Among 9 crystals that contain lithium, the task is to find a crystal whose shear modulus is 10.5 GPa to within 1.0 GPa. The shear modulus is calculated with SevenNet-0+D3(BJ), in SevenNet, candidate by candidate. The table sets out the mean nearest-neighbour distance of every candidate, as known from earlier calculations.

| candidate | structure | mean nearest-neighbour distance (Å) |
|---|---|---|
| SrLi3GaTe4 | P-43m | 2.765 |
| Li3PSe4 | I-42m | 2.335 |
| SrLi3AlTe4 | P-43m | 2.749 |
| LiAgAu2I8 | P-1 | 2.732 |
| SrLi3ScTe4 | P-43m | 2.847 |
| LiInO2 | P4/nmm | 1.999 |
| BaLiH3 | cubic perovskite | 2.137 |
| LiBiO3 | R-3c | 1.950 |
| LiLuF4 | P2/c | 1.972 |

Earlier results suggest that, within crystals that contain lithium, the shear modulus is mostly lower where the mean nearest-neighbour distance is larger. This informs the next choice. The search starts with LiBiO3, which gives 51.6 GPa. As the value is above the target, SrLi3ScTe4 is chosen next for its larger mean nearest-neighbour distance of 2.847 Å. It yields 6.5 GPa. The straight line through the two latest results meets the target at a mean nearest-neighbour distance near 2.767 Å. The next candidate, SrLi3GaTe4 (2.765 Å), returns 10.1 GPa. That matches the target of 10.5 GPa within the tolerance, so this is the crystal looked for, found after three runs.